The task was to identify, among 15 crystals that contain tantalum, a crystal with a density of states near the Fermi level of 0.390 states/eV per atom ± 0.040 states/eV per atom. I calculated candidates one by one using vdW-DF-C09 in SIESTA. The candidates and their known mean atomic mass are as follows.

```
candidate	mean atomic mass (u)
TaSe2 (P6_3/mmc)	113.0
TaS2 (R-3m)	81.7
Sr2TiTaO6 (P4/mmm)	50.0
TaNbCN (P6_3mc)	75.0
TaP (WC type)	106.0
MgTa3 (Pm-3n)	141.8
BaTaO3 (cubic perovskite)	73.3
Ba2TaRuO6 (Fm-3m)	65.3
TaVC (P3m1)	81.3
TaWO4 (I-4m2)	71.5
TaS4 (P4/mcc)	61.8
TaAgP2 (R-3m)	87.7
TaNbN2 (P-6m2)	75.5
TaS2 (P6_3/mmc)	81.7
TaRu3 (Cu3Au type)	121.0
```

Among crystals that contain tantalum, earlier results indicate that a higher mean atomic mass usually comes with a higher density of states near the Fermi level. This tells me which candidate to try.

Starting candidate: MgTa3, result 1.338 states/eV per atom. The result is above the target. Next came TaVC, with a lower mean atomic mass of 81.3 u, which gave 0.375 states/eV per atom. That matches the target of 0.390 states/eV per atom within the tolerance, so this is the crystal I was after.